Among 11 crystals of four elements, I searched for one with a formation energy of −1.297 eV/atom, within 0.050 eV/atom. The calculations used r2SCAN in VASP 6.6.1, one candidate per run. The mean nearest-neighbour distance of every candidate is already known from earlier calculations. I have listed them below.

```
candidate   structure  mean nearest-neighbour distance (Å)
ZrHfSnSe6        P3m1                                 2.77
Sc2AlInN4        P4mm                                 2.13
Hg5TeSe2S2      I-4m2                                 2.65
Mg3Zn3SeS5       P3m1                                 2.39
Sr3TaNb2O9      P-3m1                                 2.17
TiCo2PtSi4         Pm                                 2.33
Sn7Te3Se3S         Cm                                 2.85
Be2Hg2SeS3       P3m1                                 2.28
Cu2HgSnSe4      I-42m                                 2.47
GaSbAsP           R3m                                 2.49
Zn5TeSe3S        Imm2                                 2.45
```

Earlier results tell us something about crystals of four elements. When the mean nearest-neighbour distance is larger, the formation energy is mostly higher too. I relied on that.

The search began with Hg5TeSe2S2. That gives −0.199 eV/atom.

The result is above the target. I moved to a crystal with a smaller mean nearest-neighbour distance, TiCo2PtSi4 with 2.33 Å. It comes out at −0.439 eV/atom.

Too high, so I picked Sc2AlInN4, whose mean nearest-neighbour distance is smaller at 2.13 Å. Its result is −1.335 eV/atom.

This is the one. The search among the crystals stops here.